The goal is an in-plane stress of -14.954 GPa for V3B4 (Immm), with a tolerance of 1.000 GPa. We vary the biaxial strain in the (010) plane and calculate each case with r2SCAN in VASP. The choice is restricted. Runs are possible at -2, -1, +1 and +2 %, and not at values in between.

Our first run is at -1 %. It yields -7.139 GPa.

Here the result is too high. Since more stretching needs more tensile stress, we can tell where to look rather than guess. The next run uses -2 %, and it yields -14.745 GPa. This is within the tolerance of the target, so the search ends after two runs.